### Matching a target minimum direct gap of Al2GaN3 (P3m1) through adjustment of the strain along [0001] under uniaxial stress

The aim is to determine the strain along [0001] under uniaxial stress at which the minimum direct gap of Al2GaN3 (P3m1) reaches 2.68 eV to within 0.01 eV. The question is addressed through calculations with PBE+D3 in CP2K 2026.2. The calculations were performed on crystal structures that had first been relaxed with PBEsol. Runs were possible at 0, +1, +2 and +3 % only, and the discussion below is confined to these settings.

The search begins at +1 %, where the result is 2.89 eV. The value lies above the target. To establish the direction of the dependence, the calculation is repeated at +3 %, where the result is 2.68 eV. As this value is within the tolerance of the target, the search is concluded, having required two runs in total.